Picking a crystal from crystals that contain lead by its formation energy

Among 11 crystals that contain lead, I wanted one with a formation energy of -2.3396 eV/atom, to within 0.1000 eV/atom. The formation energy was calculated with MS2 in VASP for one candidate at a time.

Earlier calculations already give the mean nearest-neighbour distance for all candidates. Here they are:

| candidate | mean nearest-neighbour distance (Å) |
|---|---|
| Sn3Pb (I-42d) | 3.017 |
| LiRuPb2 (Heusler) | 2.900 |
| CdPbSe2 (P4/mmm) | 2.957 |
| HgPb3Te4 (Pm-3m) | 3.172 |
| ScNbPb2O6 (Pmm2) | 2.054 |
| Sr6SnPbO2 (Fm-3m) | 2.796 |
| Ni2RuPb (Heusler) | 2.616 |
| SnPbO3 (P4mm) | 2.129 |
| TiSnPb2O6 (Fm-3m) | 2.136 |
| MgPbSe2 (P6_3mc) | 2.662 |
| Sr2HfPbO6 (C2/m) | 2.161 |

I chose the next candidate using a trend from earlier results for crystals that contain lead: where the mean nearest-neighbour distance is larger, the formation energy is mostly higher as well.

The search starts at Ni2RuPb, whose formation energy is 0.3767 eV/atom. Too high. I moved to SnPbO3, whose mean nearest-neighbour distance is smaller at 2.129 Å, and got -1.5978 eV/atom. Since the result is above the target, I picked ScNbPb2O6, with a smaller mean nearest-neighbour distance of 2.054 Å. Its result is -2.3802 eV/atom. This crystal fits the target within the tolerance, and I stopped the search after three runs.